### Finding the strain along [0001] under uniaxial stress that gives a target volume per atom for LiHf2InO6 (R3)

Calculations with MACE-MPA-0 in MACE 0.3.16 were used to find the strain along [0001] under uniaxial stress at which the volume per atom of LiHf2InO6 (R3) is 12.394 Å³, within 0.020 Å³. Only -2, -1, 0, +1 and +2 % can be run, and nothing in between.

Starting at 0 % gives 12.563 Å³.

Current result: too high. Stretching a crystal usually gives it more volume, so the correction points one way, and −2 % is the next run. It gives 12.399 Å³. That is within the tolerance of the target, so the search stops here after two runs.